Among 12 crystals of space group I-42m that contain tellurium, we look for one with an elastic constant C33 of 50.7 GPa within 1.0 GPa, calculating the elastic constant C33 with PET-OMAD-S in UPET for one candidate at a time. For each candidate, the formation energy is already known from earlier calculations:

```
candidate   formation energy (eV/atom)
TiCu2HgTe4                     -0.1797
Rb2HgSnTe4                     -0.5558
In2HgTe4                       -0.2569
Cu3SbTe4                       -0.0015
NaMg2AlTe4                     -0.7058
Zn4TeSeS2                      -0.6466
Ag2HgSiTe4                     -0.0475
Ga2HgTe4                       -0.2539
Cu2HgSiTe4                     -0.0682
Cu2HgGeTe4                     -0.0697
CaCu2SiTe4                     -0.3419
NbCu3Te4                        0.0036
```

For crystals of space group I-42m that contain tellurium, earlier results link a higher formation energy to a mostly higher elastic constant C33, and the search relies on this link.

Our first calculation, for In2HgTe4, gives an elastic constant C33 of 39.0 GPa. The result is too low. A higher formation energy points to Cu2HgSiTe4, with -0.0682 eV/atom, and the calculation gives 65.2 GPa. A straight line through the last two results crosses the target at a formation energy near -0.1726 eV/atom. We therefore calculate TiCu2HgTe4, whose formation energy of -0.1797 eV/atom is closest, and get 64.9 GPa. Since the result is too high, the next candidate has a lower formation energy. We choose Ga2HgTe4 (-0.2539 eV/atom) and obtain 42.3 GPa. None of the untried candidates has a formation energy between -0.2539 eV/atom and -0.1797 eV/atom, the range in which the results so far and the search rule place the wanted crystal. The search therefore ends after four runs without finding it. The closest value belongs to Ga2HgTe4, at 42.3 GPa.